## Selecting one of the crystals of space group P3m1 by its minimum direct gap

The question is which of the 10 crystals of space group P3m1 reaches a minimum direct gap of 1.44 eV within 0.06 eV. Each candidate gets its own calculation with PBEsol in Quantum ESPRESSO. The mean atomic mass of each candidate is already known:

<table>
<tr><th>candidate</th><th>mean atomic mass (u)</th></tr>
<tr><td>Al2BP3</td><td>26</td></tr>
<tr><td>YAl4BN6</td><td>24</td></tr>
<tr><td>ZnPb3Se2S2</td><td>114</td></tr>
<tr><td>GaInAsP</td><td>73</td></tr>
<tr><td>LaYSe3</td><td>93</td></tr>
<tr><td>Mg4TiSiO8</td><td>22</td></tr>
<tr><td>Y4AlInN6</td><td>48</td></tr>
<tr><td>Y2AlGaN4</td><td>41</td></tr>
<tr><td>MgCdHgS3</td><td>72</td></tr>
<tr><td>Al3InAs2P2</td><td>51</td></tr>
</table>

Among crystals of space group P3m1, those with a higher mean atomic mass mostly have a smaller minimum direct gap. Earlier results show this. The search uses it.

First comes GaInAsP, with a minimum direct gap of 0.26 eV. That is too low. The next candidate has a lower mean atomic mass. It is Y2AlGaN4, at 41 u, and it gives 1.83 eV. A straight line through the last two results reaches the target at a mean atomic mass near 49 u. The closest candidate still left is Y4AlInN6 (48 u), which gives 1.44 eV. This crystal matches the target. The search ends after three runs.